Finding the biaxial strain in the (0001) plane that gives Se (P3_121) a chosen minimum direct gap

Using PBE+D3(BJ) in GPAW 26.7.0, we look for the biaxial strain in the (0001) plane that brings the minimum direct gap of Se (P3_121) to 0.236 eV, within 0.010 eV. The runs can only be made at the following settings: -2.25, -1.5, -0.75 and 0 %.

At 0 %, the first run gives a value of 0.477 eV. The first run was made at an extreme setting, and the result was above the target. This leaves settings on one side only. We therefore try -0.75 % next and obtain 0.399 eV.

A linear estimate from the last two runs puts the target near -2.32 %. The nearest setting we can use is -2.25 %. It gives 0.231 eV. Since this is close enough to 0.236 eV, the search is complete.